Locating a chosen Grüneisen parameter within crystals of space group I-4m2 that contain silicon

This section describes how I searched 12 crystals of space group I-4m2 that contain silicon for a Grüneisen parameter of 2.166 (within 0.060), computing the Grüneisen parameter for each candidate in turn with PBEsol in VASP. The Debye temperature of each candidate is known from earlier calculations and is listed below.

| candidate | elastic Debye temperature (K) |
|---|---|
| Si5C | 674.57 |
| HfPdRuSi2 | 405.89 |
| HfNiRuSi2 | 441.75 |
| TiSi2C3 | 724.35 |
| NbNiRuSi2 | 473.99 |
| SiGe5 | 382.22 |
| Si5Ge | 551.10 |
| ZrHfSi2O8 | 643.19 |
| ZrNiRuSi2 | 508.91 |
| Si5Sn | 463.65 |
| TiNiRuSi2 | 478.67 |
| HfPtRuSi2 | 384.19 |

Earlier results for crystals of space group I-4m2 that contain silicon show that those with a higher Debye temperature mostly have a smaller Grüneisen parameter. I used this to guide the choice of the next candidate.

The first candidate is TiSi2C3, whose Grüneisen parameter comes out as 0.609.

Since the result falls short of the target, the next candidate has a lower Debye temperature. I took TiNiRuSi2 (478.67 K) and obtained 1.799.

Drawing a straight line through the two most recent results gives a Debye temperature of roughly 402.90 K. I therefore calculated HfPdRuSi2 (405.89 K), the nearest candidate left, and obtained 2.054.

Because this is too low, I picked HfPtRuSi2 next, with a lower Debye temperature (384.19 K). The calculation yields 2.167.

This crystal is therefore the one I was looking for.